# Finding the biaxial strain in the (001) plane that gives RbKDy2S4 (C2/m) a chosen volume per atom

Our goal: tune the biaxial strain in the (001) plane until the volume per atom of RbKDy2S4 (C2/m) comes to 26.30 Å³, to within 0.06 Å³. Each run is a PBE calculation done in the unnamed plane-wave code. The list of possible settings is short: -3, -2, -1 and 0 %. Nothing outside that list can be run.

A first run at -1 % gives 26.69 Å³. Here the physics tells us where to go: stretching a crystal usually gives it more volume. Our value is too high, so we step to -3 % and get 25.91 Å³. A straight line through the two most recent points crosses the target at about -2.0 %. Running at the nearest setting, -2 %, gives 26.30 Å³. That is within the tolerance, and the search stops after three runs.

Here are all the runs described above, in the order they were made.

```
strain (%)	volume per atom (Å³)
-1	26.69
-3	25.91
-2	26.30
```